### Which of the crystals of space group Imm2 has the wanted minimum optical phonon frequency

Let us find, among 10 crystals of space group Imm2, one whose minimum optical phonon frequency is 66 cm⁻¹ within 4 cm⁻¹. We calculate the candidates one by one with PET-OMat-S in UPET 0.3.1.

The table below lists the bulk modulus of each candidate, known from earlier calculations.

| candidate | bulk modulus (GPa) |
|---|---|
| B3SbAsP | 122.1 |
| GaIn4Sb2P3 | 49.4 |
| Zn3Te2Se | 46.5 |
| LaSmCu2Rh2 | 104.3 |
| LaNdAl2Si2 | 80.3 |
| NbVO4 | 104.0 |
| Al2GaSb2As | 50.9 |
| Ta2AsP | 190.2 |
| BaAl2In2 | 42.4 |
| Ga2InAsP2 | 63.7 |

For crystals of space group Imm2, earlier results show the bulk modulus and the minimum optical phonon frequency mostly rising together, so a higher bulk modulus suggests a higher minimum optical phonon frequency. That guides our choice. Our first calculation is for BaAl2In2, and it gives a minimum optical phonon frequency of 38 cm⁻¹. Since the result is too low, LaNdAl2Si2 comes next. Its bulk modulus of 80.3 GPa is higher. The calculation gives 100 cm⁻¹. From the last two results, a straight line points to a bulk modulus of about 59.5 GPa. Among those left, Ga2InAsP2 is closest with 63.7 GPa. The calculation gives 64 cm⁻¹. That matches the target of 66 cm⁻¹, so the search ends with this crystal.